This search goes through 13 films that contain germanium to find an ionisation energy of 8.4 eV, within 0.1 eV. We calculate the ionisation energy with r2SCAN in VASP for one crystal at a time.

For each candidate, the mean nearest-neighbour distance is already known from earlier calculations:

| candidate | crystal structure | film | mean nearest-neighbour distance (Å) |
|---|---|---|---|
| MgGeP2(110) | I-42d | 6.1 Å | 2.3268 |
| GeSn2Te2Se(11-20) | P3m1 | 8.5 Å | 2.7723 |
| GeO2(001) | P4_12_12 | 12.6 Å | 1.7261 |
| Li2GePbS4(100) | I-42m | 6.5 Å | 2.3591 |
| Ge2BiSbTe5(010) | Cm | 6.1 Å | 2.7708 |
| AlGeP(11-20) | P3m1 | 9.8 Å | 2.3570 |
| GeSnO4(100) | P-42_1m | 9.2 Å | 1.8918 |
| Ga2GeS(110) | I-42d | 7.9 Å | 2.3926 |
| CdGeO3(11-20) | R-3c | 5.3 Å | 1.9163 |
| GeSnTeSe(11-20) | R3m | 6.3 Å | 2.6417 |
| Ca2Ge(010) | Pnma | 7.2 Å | 2.8975 |
| CsGeBr2Cl(010) | Cm | 4.0 Å | 2.6416 |
| GePbC(11-20) | P-3m1 | 3.9 Å | 1.9770 |

The choice follows a trend from earlier results for films that contain germanium: those with a larger mean nearest-neighbour distance mostly have a lower ionisation energy.

Starting with CdGeO3(11-20), we find an ionisation energy of 6.4 eV. Since the value is too low, we choose GeO2(001), with a smaller mean nearest-neighbour distance of 1.7261 Å. The calculation gives 8.3 eV. This value meets the target of 8.4 eV, so the search has found its crystal.